At which biaxial strain in the (0001) plane does the minimum optical phonon frequency of Sc2GaN3 (P-3m1) come to 121.0 cm⁻¹? We accept results within 0.4 cm⁻¹. The calculations use PBEsol in VASP. The runs are limited to -1, -0.5, 0, +0.5 and +1 %.

At 0 %, the first run gives 116.7 cm⁻¹. The value is too low. With only one run, we do not know which direction helps. We try -1 % next and get 121.2 cm⁻¹. That is close enough to the target of 121.0 cm⁻¹. The search stops here.